In this example we wanted to know at which share of Zn replaced by Mg the density of KZn4AsO3 (P-6m2) reached 4.6 g/cm³, within 0.1 g/cm³. We answered this with WC calculations in SIESTA. We could only run calculations at 0, 25, 50, 75 and 100 %, so we limited the search to these settings.

At 50 %, the first calculation gave 3.7 g/cm³.

We were below the target and did not yet know the direction, so we tested 100 %. The result was 2.7 g/cm³.

A straight line through the last two runs reached the target at about 5 %. The nearest setting available was 0 %, which gave 4.8 g/cm³.

Between 0 % and 50 % the value had crossed the target. A run at 25 %, between the two, gave 4.2 g/cm³.

The search ended without a setting that worked. The target of 4.6 g/cm³ lay between the results for 0 % and 25 %, which were neighbours among the available settings, but neither result was within the tolerance. The closer one was 0 %, with 4.8 g/cm³. A straight line between the two results reached the target at about 8 %.